We look for the strain along [100] under uniaxial stress at which Sc4InN5 (C2/m) has a volume per atom of 11.971 Å³, within 0.010 Å³. The runs use PET-OMat-S in UPET 0.3.1. The search is limited to -2, -1, 0, +1 and +2 %. Runs at other settings are not possible.

We start at 0 %. The result is 11.822 Å³.

So far the result is too low. We know that stretching a crystal usually gives it more volume. This points to +2 %, which gives 11.970 Å³. That matches 11.971 Å³ within the tolerance, and the search is done.